For HfTiO4 (Pc), the maximum zone-centre phonon frequency without LO shift is to be brought to 798.79 cm⁻¹, within 1.00 cm⁻¹, by choice of biaxial strain in the (001) plane. Each run is a calculation with PBEsol in the unnamed code. Runs can be carried out at -2.4, -1.6, -0.8 and 0 % and at no other setting.

Starting at 0 % gives 773.00 cm⁻¹. The first run lies at a limit of the range, and its result is too low. Only one direction is left. The run at -1.6 % gives 790.02 cm⁻¹.

The linear estimate from the last two runs is about -2.42 %. The next run is at the nearest setting, -2.4 %, and gives 798.52 cm⁻¹. The result lies within the tolerance, and the search stops here, after three runs.